Pressure and the minimum direct gap of WTeS (R3m)

We look for the pressure that brings the minimum direct gap of WTeS (R3m) to 1.39 eV (tolerance 0.01 eV), calculating with PBE+D3(BJ) in GPAW 26.7.0. Runs are only possible at the settings 0, 1, 2 and 4 GPa.

Starting at 0 GPa, the result is 1.43 eV. 2 GPa is tried next and gives 1.36 eV. It was the only direction left, because the first run used an extreme setting and its value was too high. A straight line through the two latest runs hits the target near 1.1 GPa, so the next run is at 1 GPa. It gives 1.39 eV. This matches the target of 1.39 eV within tolerance. The search stops after three runs.

The runs discussed on this page are summarised in the table below, in the order they were made.

| pressure (GPa) | minimum direct gap (eV) |
|---|---|
| 0 | 1.43 |
| 2 | 1.36 |
| 1 | 1.39 |